**Finding the biaxial strain in the (0001) plane at which Ti6SeS5 (P-6m2) reaches a target in-plane stress**

At which biaxial strain in the (0001) plane does the in-plane stress of Ti6SeS5 (P-6m2) reach −1.83 GPa, within 0.40 GPa? We answer this with PBEsol calculations in VASP 6.6.1. Only a fixed set of settings can be used. These are -1.5, -0.75, +0.75 and +1.5 %.

The first setting is −1.5 %. It gives −3.90 GPa. With the value too low, and knowing that more stretching needs more tensile stress, we choose −0.75 %. This run gives −1.89 GPa. It is within the tolerance. So two runs were enough to reach the target.